For VBrO (single layer), the goal is an electron affinity of 5.477 eV, with a tolerance of 0.009 eV. The setting to vary is the biaxial strain in its plane, and each run is an r2SCAN calculation in the unnamed plane-wave code. The available runs cover 0, +1, +2 and +4 % and nothing in between.

We start at 0 % and obtain 5.293 eV. With the first run at an extreme setting already falling short, the search can move in one direction only. It continues with +1 % and obtains 5.327 eV. That step went the right way but not far enough, so the next run goes further, to +4 %. It gives 5.473 eV. With the target reached within the tolerance, no further runs are needed. In total the search took three runs.